Search among crystals that contain germanium for a given volume per atom

The task is to find, among 9 crystals that contain germanium, one whose volume per atom is 12.57 Å³ within 0.50 Å³. Calculations use MACE-MPA-0 in MACE, one crystal at a time. The mean atomic mass of each candidate is already known:

| candidate | structure | mean atomic mass (u) |
|---|---|---|
| Zr2HfGeO8 | P2/m | 46.8 |
| Pd3PtGe4 | Pm | 100.6 |
| MnCo3Ge3Pb | R3 | 82.1 |
| GeC | R3m | 42.3 |
| NiRu3SiGe | Pmn2_1 | 77.1 |
| GePb2C | Pmn2_1 | 124.8 |
| TiSi2GeO8 | Imm2 | 25.4 |
| Si3Ge3Sn2 | Cm | 67.4 |
| NiIrSiGe | Pm | 87.9 |

The choice is guided by earlier results for crystals that contain germanium: where the mean atomic mass is higher, the volume per atom is mostly larger as well. For MnCo3Ge3Pb, the first candidate, the result is 14.48 Å³. That is too high, so a crystal with a lower mean atomic mass is next: NiRu3SiGe, at 77.1 u. It gives 12.99 Å³. This crystal is the one looked for, found after two runs.